Goal: find the strain along [010] under uniaxial stress that brings the volume per atom of Ga7InSe4S4 (Cm) to 23.880 Å³ within 0.030 Å³, using PBE+D3(BJ) calculations in VASP. For this check, calculations are possible at -2, -1, 0, +1 and +2 % only, and I cannot add intermediate settings.

At 0 % the result is 23.625 Å³. Status: the value is too low. From physics, stretching a crystal usually gives it more volume. I therefore ran +1 % next, which returned 23.757 Å³. The straight line through the last two results meets the target at about +1.9 %. At +2 %, the closest setting, the result is 23.879 Å³. The result is within tolerance of the target, so no further runs are needed. Total: three runs.